In this section I look among 9 crystals that contain aluminium for one whose elastic constant C13 is 52.08 GPa, to within 3.00 GPa. Each candidate was calculated in turn with PBE, using CP2K 2026.2. Earlier calculations provide the formation energy of every candidate, and I collect them here.

| candidate | structure | formation energy (eV/atom) |
|---|---|---|
| LaAlO3 | R-3c | -3.244 |
| Ba2NbAlO6 | P4/mmm | -2.859 |
| AlIn3Sb2P2 | R3m | -0.141 |
| Al2Co | I4/mmm | -0.408 |
| AlSb | wurtzite | -0.160 |
| Al2GaSbP2 | P3m1 | -0.365 |
| Al4AsPS3 | P-6m2 | -0.482 |
| Al2CoCu | P4/mmm | -0.403 |
| AlInO3 | R3c | -2.175 |

To choose among the candidates, I rely on a trend seen in earlier results for crystals that contain aluminium: where the formation energy is higher, the elastic constant C13 is mostly lower.

1. I began with LaAlO3, for which the elastic constant C13 comes out as 79.20 GPa.
2. This is too high, so I turned to a crystal with a higher formation energy: AlInO3, whose formation energy is -2.175 eV/atom. It gives 77.64 GPa.
3. Too high. The next choice is therefore Al4AsPS3, with a higher formation energy of -0.482 eV/atom. Its result is 38.42 GPa.

The search therefore ends without a match. Taken together with the rule I followed in choosing candidates, the results so far place the wanted crystal at a formation energy between -2.175 eV/atom and -0.482 eV/atom, yet none of the candidates I have not tried falls in that interval. The nearest result came from Al4AsPS3, at 38.42 GPa.